## Selecting one of the crystals of space group R3c by its band gap

The question is which of 9 crystals of space group R3c has a band gap of 3.5 eV, within 0.1 eV. I calculate the band gap with PBE in CP2K, one candidate at a time. The crystal structures were relaxed beforehand with r2SCAN. The mean atomic mass of each candidate is known in advance, as listed here.

```
candidate  mean atomic mass (u)
MgSiO3                       20
RuBiO3                       72
TiRuO3                       39
LuGaO3                       59
K3SbSe4                      69
K3NbSe4                      66
MgTiO3                       24
BiFeO3                       63
AgNbO3                       50
```

Earlier results for crystals of space group R3c show that those with a higher mean atomic mass mostly have a smaller band gap. This relation guides the choice among the candidates.

First run: TiRuO3, giving 0.5 eV. That is too low, so the next candidate should have a lower mean atomic mass. I chose MgSiO3, whose mean atomic mass is 20 u. It gives 5.5 eV. A straight line through the last two points gives a target mean atomic mass of roughly 28 u. Among those left, MgTiO3 is closest at 24 u, and its result is 3.5 eV. That matches the target of 3.5 eV, and the search ends after three runs.